The search covers 9 crystals of space group Pm-3m and looks for an elastic constant C11 of 101.2 GPa within 10.0 GPa. Each candidate is calculated in turn with MACE-MPA-0 in MACE 0.3.16.

Each candidate's mean nearest-neighbour distance, as obtained in earlier calculations, is given here.

| candidate | mean nearest-neighbour distance (Å) |
|---|---|
| Sc3BBi | 2.533 |
| Ca3CO | 2.483 |
| LaSc3B | 2.618 |
| Ag3IO | 2.506 |
| Fe3ReN | 2.034 |
| Sc3InN | 2.423 |
| Eu3CoO4 | 2.463 |
| V3InN4 | 2.171 |
| Cr3AlN | 2.076 |

In earlier results on crystals of space group Pm-3m, mean nearest-neighbour distances and elastic constants C11 mostly move in opposite directions, a larger mean nearest-neighbour distance going with a lower elastic constant C11. The search relies on this. The search starts with Sc3InN, whose elastic constant C11 comes out as 178.5 GPa. This is too high, so the next candidate has a larger mean nearest-neighbour distance: Sc3BBi, with 2.533 Å. It gives 135.6 GPa. The result lies above the target, so the search moves to a larger mean nearest-neighbour distance. LaSc3B, at 2.618 Å, gives 105.3 GPa. The target is met by LaSc3B with 105.3 GPa, after three runs.